# Search over pressure for the density of AlP (zinc blende)

At which pressure does the density of AlP (zinc blende) reach 2.43 g/cm³, within 0.01 g/cm³? Calculations with PBEsol in SIESTA answer this. The data set covers 0, 2, 4, 6 and 8 GPa and no other settings.

Run 1 is at 2 GPa. The result is 2.38 g/cm³. Because pressure raises the density, a value that is too low calls for a move to 4 GPa. The run with 4 GPa gives 2.43 g/cm³. That is within the tolerance. In total the search took two runs.